In this example we want to find the number of layers at which the minimum direct gap of WTe2 (P6_3/mmc) comes to 1.11 eV, within 0.01 eV. We answer this with calculations using LDA in Quantum ESPRESSO. Before these calculations, the crystal structures had already been relaxed with a different method, rev-vdW-DF2. Only 1, 2, 3 and 4 layers are available as settings for the runs, and any answer must be chosen from among them.

We begin with a first run at 3 layers, which gives 1.03 eV.
The value falls short of the target, but we need a second point to see the trend. At 4 layers we obtain 1.02 eV.
Since the result got worse, we go in the opposite direction to 1 layer and obtain 1.11 eV.
This is close enough to 1.11 eV to count as a match, so no further runs are needed. In total we made three runs.

The table below lists every run described above, in the order in which we carried them out.

```
layers  minimum direct gap (eV)
3                          1.03
4                          1.02
1                          1.11
```